We look for the pressure at which Sn2SeS3 (Cm) has a lattice parameter c of 6.34 Å, within 0.01 Å. The runs use r2SCAN+D3(BJ) in VASP 6.6.1. We can only run the calculations at 0, 1.5, 3 and 6 GPa.

First run: 0 GPa, giving 6.40 Å. Because pressure usually shortens the lattice parameters, a result that is too high calls for a move toward 3 GPa. That run gives 6.34 Å. That matches 6.34 Å within the tolerance, and the search is done.